I wanted to know at which biaxial strain in the (100) plane the minimum direct gap of Bi2SeO2 (I4/mmm) would come to 2.16 eV, within 0.03 eV. This was worked out with GLLB-SC calculations in GPAW 26.7.0. Before these calculations, all structures had been relaxed with HSE06. For this question, the available settings were 0, +1, +2 and +3 %, and each run used one of these values.

The first setting tried was +3 %, and the result was 1.96 eV. With the first result too low at the outermost setting, only one direction was left to search. I then ran +1 %, and it gave 2.32 eV. From a straight line through the two most recent runs, the target lay at about +1.9 %. The next run was made at +2 %, the nearest available setting, and gave 2.14 eV. As this was close enough to 2.16 eV, the search was finished.

Every calculation mentioned so far is shown in the table below, listed in the order in which it was run.

```
strain (%)  minimum direct gap (eV)
3                              1.96
1                              2.32
2                              2.14
```